Which of 9 crystals that contain nickel has a density of states near the Fermi level of 0.535 states/eV per atom, within 0.040 states/eV per atom? Candidates were calculated one at a time with revPBE in GPAW 26.7.0. Before these calculations, the structures had been relaxed with PBEsol. The mean atomic mass of each candidate was already known and is listed below.

```
candidate          mean atomic mass (u)
NiPtRuSi6 (Imm2)                   58.2
Zn4Ni3 (C2/m)                      62.5
Zr3NiSi4 (Pm)                      55.6
NiSi2 (CdI2 type)                  38.3
NiPd (P-3m1)                       82.6
Fe3Co2Ni (Cmmm)                    57.3
ZrNi3Si3Ge (Pm)                    53.0
MnFeNi3Pt3 (Pmm2)                 109.0
MnFeNiPd (P3m1)                    69.0
```

Earlier results for crystals that contain nickel showed that those with a higher mean atomic mass mostly had a higher density of states near the Fermi level. This guided the choice of candidates.

1. For NiPtRuSi6, the first candidate, the density of states near the Fermi level came out as 0.243 states/eV per atom.
2. This was too low, so a crystal with a higher mean atomic mass came next: MnFeNiPd, whose mean atomic mass was 69.0 u. It gave 1.248 states/eV per atom.
3. A linear estimate from the last two results pointed to a mean atomic mass of about 61.3 u. The nearest remaining candidate was Zn4Ni3 (62.5 u), which gave 0.522 states/eV per atom.

The crystal sought had been found, after three runs.